# Determination of the pressure at which Al7CoCu4 (Cmm2) attains a given density

The question to be answered is at which pressure the density of Al7CoCu4 (Cmm2) reaches 5.22 g/cm³, within 0.03 g/cm³. It is answered by calculations with PBEsol in Quantum ESPRESSO 7.5. Only a limited set of settings is available for the calculations, namely 0, 4, 8 and 16 GPa.

A first run is made at 0 GPa, and a value of 5.05 g/cm³ is obtained.
The next setting is fixed by the observation that pressure raises the density. As the present value is too low, the run is made at 4 GPa. It gives 5.21 g/cm³.
Since this lies within the tolerance, no further run is needed.